Which of the crystals that contain scandium has the wanted mean nearest-neighbour distance

We look for a crystal among 10 crystals that contain scandium with a mean nearest-neighbour distance of 2.85 Å, to within 0.03 Å. Each candidate is calculated separately, using PET-OMat-S in UPET. The table below lists the mean atomic mass of each candidate, which is already known.

```
candidate	structure	mean atomic mass (u)
ScNbPb2O6	P4/mmm	64.83
YScAl2N4	R-3m	30.48
Sc3InN4	Pm-3m	38.21
ScRu	CsCl type	73.01
Y4Sc3GaN8	P2/m	42.02
Rb3ScCl6	Fm-3m	51.41
Sc2Ni2SnS	R3m	59.68
ScAlN2	P3m1	24.99
Sc2Au2GeSn	P-4m2	112.53
ScPtBi	half-Heusler	149.67
```

Earlier results for crystals that contain scandium show that those with a higher mean atomic mass mostly have a larger mean nearest-neighbour distance. This guides which candidate to try next.

The first candidate is Sc2Ni2SnS, and its mean nearest-neighbour distance comes out as 2.48 Å. That is too low, so the next candidate has a higher mean atomic mass: Sc2Au2GeSn, with 112.53 u. It gives 2.76 Å. The result is below the target. We move to a crystal with a higher mean atomic mass, ScPtBi at 149.67 u, and obtain 2.83 Å. Since this matches 2.85 Å within the tolerance, the search ends with this crystal.